## Which of the crystals that contain bismuth has the wanted Fermi velocity

Aim: among 11 crystals that contain bismuth, find one with a Fermi velocity of 4.2 ×10⁵ m/s, within 0.2 ×10⁵ m/s. Candidates are calculated one by one with PBE in GPAW. Structures come from an earlier relaxation with PBEsol.

Each candidate's mean atomic mass is known beforehand and listed below.

| candidate | structure | mean atomic mass (u) |
|---|---|---|
| Bi2SbCl | R-3m | 143.79 |
| CuBi | NiAs type | 136.26 |
| CuBiSe2 | R3m | 107.62 |
| CuBiTe2 | R3m | 131.93 |
| RhBi | NiAs type | 155.94 |
| AgAu2Bi | P-6m2 | 177.70 |
| BeGeBi2 | P3m1 | 124.90 |
| MnSnBiN | P3m1 | 99.16 |
| GeBiTe2 | P2/m | 134.20 |
| CuBiS2 | P3m1 | 84.16 |
| InAgBi | Imm2 | 143.89 |

For crystals that contain bismuth, earlier results suggest that the Fermi velocity is mostly higher where the mean atomic mass is higher, so the choice follows the mean atomic mass.

1. InAgBi comes first. Its Fermi velocity is 10.0 ×10⁵ m/s.
2. The result is too high. Next comes CuBiS2, whose mean atomic mass is lower (84.16 u). It gives 3.8 ×10⁵ m/s.
3. The linear estimate from the last two results is a mean atomic mass of about 88.01 u. The closest remaining candidate is MnSnBiN, at 99.16 u: 3.6 ×10⁵ m/s.
4. MnSnBiN breaks the rule of thumb and moves away from the target. Since mean atomic mass is not all that counts, the search goes on. To go up, the next choice is CuBiSe2, whose mean atomic mass of 107.62 u is higher. It gives 4.2 ×10⁵ m/s.

This crystal is the one the search was looking for.